For ZrHfO4 (Cmmm), we search for the pressure that gives a band gap of 3.79 eV, within 0.01 eV, using PBEsol as implemented in Quantum ESPRESSO. We compute this quantity only at 0, 4, 8 and 12 GPa.

The search begins at 4 GPa, which yields 3.73 eV.

Being too low, this result needs a second run to indicate the direction. At 8 GPa, we obtain 3.79 eV.

This run satisfies the tolerance and completes the search.